We look for a crystal with a band gap of 3.92 eV, give or take 0.08 eV, among 9 crystals of space group Cm. The calculations use HSE06 in VASP 6.6.1 and are done for one candidate at a time. The table below lists the volume per atom for each candidate, taken from earlier calculations.

| candidate | volume per atom (Å³) |
|---|---|
| Al2PN | 14.6 |
| Ge4Te3Se | 26.5 |
| Ag2HgSiTe3O | 28.8 |
| Ge2Bi2Te5 | 33.0 |
| MgVPO6 | 12.1 |
| Ag2HgSiTeSe2O | 25.5 |
| GaAgHg2Se3S | 26.4 |
| Li2SnTe3 | 32.4 |
| Mg4Te3S | 30.5 |

For crystals of space group Cm, earlier results suggest that the band gap tends to be smaller when the volume per atom is larger. We let this guide the search.

A calculation for Mg4Te3S comes first and yields 2.70 eV. The result is below the target. The next candidate should have a smaller volume per atom, so we take Ag2HgSiTeSe2O (25.5 Å³) and obtain 0.98 eV. Here the guide fails, since Ag2HgSiTeSe2O moved away from the target. The volume per atom is only part of the story, so we keep searching. We are below the target, so we move to MgVPO6, with a smaller volume per atom of 12.1 Å³. Its result is 3.92 eV. The result fits the target of 3.92 eV, so this is the crystal we wanted. In all, the search took three runs.